The question is which of 12 crystals that contain zinc has a formation energy of -1.0353 eV/atom, within 0.0700 eV/atom. I calculated candidates one at a time using PBE in VASP 6.6.1.

The mean nearest-neighbour distance of each candidate is already known from earlier calculations, and I list it in the table below.

```
candidate     structure  mean nearest-neighbour distance (Å)
Zn5In               R32                                2.688
YZn4Al8          I4/mmm                                2.693
Mg3ZnCdO5          P2/m                                2.146
CaZn2CdO4          Amm2                                2.058
ZnCo3Si5           P3m1                                2.314
ZnCo          NiAs type                                2.572
ZnAl                 Cm                                2.805
Na2TaZnO4         P-6m2                                2.041
Zn2Hg2TeSe2S        R3m                                2.537
ZnCdO2           Pmc2_1                                2.057
ZnAl2S4          spinel                                2.374
Zn2Hg3PbS6         P3m1                                2.502
```

Earlier results for crystals that contain zinc show that those with a larger mean nearest-neighbour distance mostly have a higher formation energy. I used this to guide the choice.

First candidate: ZnAl, with 0.0237 eV/atom.

Too high. I moved to ZnAl2S4, whose mean nearest-neighbour distance is smaller at 2.374 Å, and got -1.0166 eV/atom.

This crystal fits the target within the tolerance, and I stopped the search after two runs.